Among 14 crystals that contain indium, a crystal with a density of states near the Fermi level of 0.947 states/eV per atom ± 0.020 states/eV per atom is sought. Candidates are calculated one by one with r2SCAN+D3(BJ)-ATM in the unnamed plane-wave code.

Earlier calculations give the following values of the mean nearest-neighbour distance for the candidates.

| candidate | mean nearest-neighbour distance (Å) |
|---|---|
| InCu2Ag (P-6m2) | 2.5219 |
| InCuO2 (P3m1) | 2.0585 |
| GaInTe3 (R32) | 2.8398 |
| Ga3InAsN3 (Amm2) | 2.0252 |
| In4C3 (R-3m) | 2.2276 |
| GaInSe3 (R32) | 2.6111 |
| In4Ag3 (I4/mmm) | 2.9910 |
| In4SbN3 (P-43m) | 2.2939 |
| In2SeS2 (P-3m1) | 2.4768 |
| InAgTeO (P3m1) | 2.3723 |
| InSe (rock salt) | 2.9171 |
| Th2In (I4/mcm) | 3.2075 |
| In2CuSnO6 (P-6m2) | 2.0048 |
| LiIn3 (Cu3Au type) | 3.1651 |

For crystals that contain indium, earlier results indicate that the density of states near the Fermi level is mostly higher when the mean nearest-neighbour distance is larger. This is used to select candidates.

The first candidate is LiIn3. Its density of states near the Fermi level comes out as 0.371 states/eV per atom. Since the result falls short of the target, the search turns to Th2In, whose mean nearest-neighbour distance is larger, at 3.2075 Å. Its result is 0.942 states/eV per atom. With a deviation from 0.947 states/eV per atom inside the tolerance, this crystal is the one sought.